My aim was to find the pressure for which the volume per atom of InP (zinc blende) comes to 26.17 Å³ with an accuracy of 0.09 Å³. I did this with GFN1-xTB in tblite. Only 0, 1.5, 3 and 6 GPa could be used as settings in my runs.

The first calculation was at 0 GPa, and the result was 26.66 Å³. Because pressure lowers the volume per atom, and my value was too high, I tried 3 GPa next and obtained 25.62 Å³. Using the last two runs for a linear estimate, I expected the target at roughly 1.4 GPa. At 1.5 GPa, the closest setting I had, the result was 26.11 Å³. The result is within the tolerance, which ended the search after three runs.